# Protocol: setting the volume per atom of BaSrHf2O6 (P4/mmm) through the strain along [110] under uniaxial stress

The aim of this experiment is to find the strain along [110] under uniaxial stress at which BaSrHf2O6 (P4/mmm) has a volume per atom of 14.959 Å³, with a tolerance of 0.010 Å³. The runs use RPBE in VASP. We can perform runs at -1, 0, +1 and +2 %, but at no other settings.

The first run, at 0 %, gives 14.804 Å³.

The value so far is too low. Since stretching a crystal usually gives it more volume, the next run moves to +1 %, which gives 14.880 Å³.

A straight line through the last two runs reaches the target at about +2.0 %. The nearest available setting is +2 %, which gives 14.958 Å³.

That is within the tolerance, and no further run is needed.